Objective: the strain along [100] under uniaxial stress at which LiLaPbP2 (Pmmm) has a density of 6.036 g/cm³, to within 0.005 g/cm³. Method: PBE as implemented in SIESTA 5.4.2. Calculations are available only at the following settings: -0.75, 0, +0.75 and +1.5 %.

The first setting, +0.75 %, yields 6.067 g/cm³. The current value is too high. Since stretching a crystal usually lowers its density, the next run uses +1.5 % and gives 6.036 g/cm³. This lies within the tolerance, and the search ends.